# A search of crystals of space group P6/mmm for a prescribed density

Calculations with SevenNet-0 in SevenNet are used to find, among 12 crystals of space group P6/mmm, one with a density of 8.530 g/cm³ within 0.100 g/cm³. Each calculation treats a single candidate. The candidates are listed below with their mean atomic mass, which is known beforehand.

| candidate | mean atomic mass (u) |
|---|---|
| BaSn5 | 121.81 |
| LaCu2 | 88.67 |
| Li3N | 8.71 |
| YNi4B | 55.75 |
| ScGa2 | 61.47 |
| NbFe6Si6 | 45.88 |
| CaPt6B2 | 136.91 |
| LaRu3Si2 | 83.05 |
| SrTiRu6Si4 | 71.19 |
| CaZn5 | 61.16 |
| CaPd5 | 95.36 |
| DyGa2 | 100.65 |

The selection relies on a trend found earlier for crystals of space group P6/mmm: a higher mean atomic mass mostly accompanies a higher density. The search begins with ScGa2. Its density is 5.726 g/cm³. The result falls short of the target. The next candidate is therefore CaPd5, whose mean atomic mass is higher at 95.36 u. Its result is 8.532 g/cm³. At 8.532 g/cm³, the value for CaPd5 lies within the tolerance, which concludes the search after two runs.